Which of the crystals with the cubic perovskite structure has the bulk modulus we need

Here is the search for a bulk modulus of 81 GPa, within 6 GPa, among 8 crystals with the cubic perovskite structure. The bulk modulus was calculated for one candidate at a time, with AFQMC in the unnamed plane-wave code.

The table below gives the mean nearest-neighbour distance for each candidate, taken from earlier calculations.

| candidate | mean nearest-neighbour distance (Å) |
|---|---|
| CaSiO3 | 1.936 |
| SiPbO3 | 2.000 |
| CaGeO3 | 2.021 |
| SrGeO3 | 2.055 |
| MgTiO3 | 2.059 |
| RbZnF3 | 2.222 |
| SrTiO3 | 2.110 |
| KZnF3 | 2.195 |

For crystals with the cubic perovskite structure, previous results suggest that where the mean nearest-neighbour distance is larger, the bulk modulus is mostly lower. I let that guide the search.

I started with MgTiO3, which came out at 208 GPa.

Too high, so I moved to a crystal with a larger mean nearest-neighbour distance, namely RbZnF3 (2.222 Å), which gave 86 GPa.

This crystal fits the target, so no further candidates needed checking.